Target: a longitudinal speed of sound of 4.8 km/s, within 0.2 km/s, among 11 crystals of space group C2/m. Candidates are calculated sequentially with SevenNet-l3i5 in SevenNet.

The mean nearest-neighbour distance of each candidate is known from earlier calculations and is listed below.

```
candidate  mean nearest-neighbour distance (Å)
LaInCu2O4                                 1.95
Ta2Br                                     2.77
Cs4TlF5                                   2.94
Ta2Nb3P5                                  2.50
Ti7NbN8                                   2.11
Zr7NbN8                                   2.27
Ca2HfRuO6                                 2.09
Co5Ir                                     2.49
TaGa6W                                    2.67
Mg2TiGeO6                                 1.96
BaCa5                                     3.97
```

The search draws on a trend seen in earlier results for crystals of space group C2/m, where a larger mean nearest-neighbour distance mostly comes with a lower longitudinal speed of sound. The first candidate is Co5Ir, with a calculated longitudinal speed of sound of 5.4 km/s. As the value exceeds the target, a crystal with a larger mean nearest-neighbour distance is chosen next. This is TaGa6W, at 2.67 Å, and the result is 4.0 km/s. A linear estimate from the last two results suggests a mean nearest-neighbour distance of roughly 2.57 Å. The nearest remaining candidate is Ta2Nb3P5, at 2.50 Å, which yields 4.8 km/s. The value is close enough to 4.8 km/s, so this is the crystal required.